This section records a search among 11 crystals of space group Cmcm for one with a volume per atom of 19.28 Å³, within 0.40 Å³. Each candidate was calculated in turn with PBE in VASP. The known mean atomic mass of the candidates is as follows.

| candidate | mean atomic mass (u) |
|---|---|
| Lu3V2Si3 | 88.88 |
| TbMn2Al2Ga | 65.42 |
| ZrHfNiSi4 | 62.96 |
| Dy2Ga9Co3 | 80.66 |
| Pr2Ga7Ni3Si2 | 71.58 |
| Tb3FeB7 | 55.30 |
| ZrCu | 77.39 |
| ScAlGaN3 | 30.61 |
| CsTmCoS3 | 76.16 |
| Ho3Co3Hg | 124.60 |
| AlH3 | 7.50 |

Among crystals of space group Cmcm, earlier results show that those with a higher mean atomic mass mostly have a larger volume per atom. I used this to guide the choice.

The first candidate is Pr2Ga7Ni3Si2, and its volume per atom comes out as 16.75 Å³. Since the result is too low, the next candidate has a higher mean atomic mass. I chose Lu3V2Si3 (88.88 u), which gives 18.82 Å³. The result lies below the target, so the next candidate was Ho3Co3Hg, with a higher mean atomic mass of 124.60 u. Its result is 19.50 Å³. This crystal meets the target of 19.28 Å³, and I ended the search here.